The target is a lattice parameter a of 3.9229 Å ± 0.0020 Å for KTaO3 (cubic perovskite). The pressure is varied and each setting is evaluated with LDA in GPAW 26.7.0. Calculations are available only at the following settings: 0, 2, 4 and 6 GPa.

The first run, at 0 GPa, gives 3.9463 Å.

The current value is too high. Since pressure usually shortens the lattice parameters, the next run uses 4 GPa and gives 3.9233 Å.

This agrees with the target within the tolerance. The search ends after two runs.